### Search over the pressure for a desired band gap of LaFeBi2O6 (R3)

The question here is at which pressure the band gap of LaFeBi2O6 (R3) reaches 0.83 eV, within 0.01 eV. We answer it with PBEsol calculations in VASP. The calculations are restricted to the following settings: 0, 5, 10, 15 and 20 GPa.

Starting at 0 GPa, we obtain 1.00 eV. Since the value from the first run is too high and that run already used the end of the range, every remaining candidate lies on one side. The next candidate, 10 GPa, gives 0.87 eV. Based on a linear estimate through the last two runs, the target should lie at about 13.1 GPa. At 15 GPa, the nearest available setting, the result is 0.83 eV. This lies within the tolerance, which completes the search.

The runs are gathered below in the order they were performed.

| pressure (GPa) | band gap (eV) |
|---|---|
| 0 | 1.00 |
| 10 | 0.87 |
| 15 | 0.83 |